The target is a shear modulus of 94.0 GPa, with a tolerance of 4.0 GPa, and the candidates are 15 crystals of space group P2_1. Their shear modulus is calculated one by one with PBE in VASP.

Earlier calculations give the mean nearest-neighbour distance for each candidate, as shown in the following table.

| candidate | mean nearest-neighbour distance (Å) |
|---|---|
| HfWO4 | 2.069 |
| Ru2Sb2TeS | 2.510 |
| Zr2TeSO2 | 2.312 |
| NiRuSi2 | 2.386 |
| CsAsH2O4 | 1.506 |
| ZrGeO4 | 1.930 |
| TiSiN2O | 1.722 |
| Ir2SiGe | 2.514 |
| YNbO4 | 2.018 |
| LuNbO4 | 2.018 |
| LuTaO4 | 2.039 |
| CsSbH2O4 | 1.526 |
| Al2GaAsN2 | 2.022 |
| HfSiN2O | 1.751 |
| ZrSiN2O | 1.756 |

Among crystals of space group P2_1, earlier results show that those with a larger mean nearest-neighbour distance mostly also have a higher shear modulus. This trend guided the choice of candidates.

The search begins with ZrSiN2O, for which the calculation gives 39.1 GPa. Since the result lies below the target, the next candidate should have a larger mean nearest-neighbour distance. This is NiRuSi2, with 2.386 Å, and its calculation gives 95.4 GPa. This value meets the target within the tolerance, so this crystal is the one being looked for.